We ask at which strain along [110] under uniaxial stress the uniaxial stress of AlNi (CsCl type) reaches 4.066 GPa, within 0.400 GPa, and answer with PET-OMat-S calculations in UPET 0.3.1. Runs are available at -2, -1, +1 and +2 % and at no other setting.

At -2 %, the first calculation yields -3.737 GPa. With the value too low, the study turns to the side that the physics favours, because more stretching needs more tensile stress. It runs -1 % and obtains -1.900 GPa.

The linear estimate from the last two runs points to about +2.2 %, so we run at +2 %, the closest available setting. It yields 3.857 GPa. The value is close enough to the target, so the search concludes after three runs.